Objective: a volume per atom of 38.52 Å³ ± 0.10 Å³ for K2Se (antifluorite), reached by adjusting the biaxial strain in the (001) plane. Method: r2SCAN, run in VASP 6.6.1. Only -1.5, 0, +1.5 and +3 % are available as settings for the runs.

Run 1 at +3 %: 39.27 Å³.

Status: the value is too high. It is known that stretching a crystal usually gives it more volume. Setting 0 % lies on the side this indicates, and its result is 37.81 Å³.

Fitting a straight line to the last two results puts the target near +1.5 %. A run at +1.5 %, the nearest available setting, yields 38.53 Å³.

This agrees with the target within tolerance, which ends the search.

Below is the complete list of runs, in the order in which they were performed.

```
strain (%),volume per atom (Å³)
3,39.27
0,37.81
1.5,38.53
```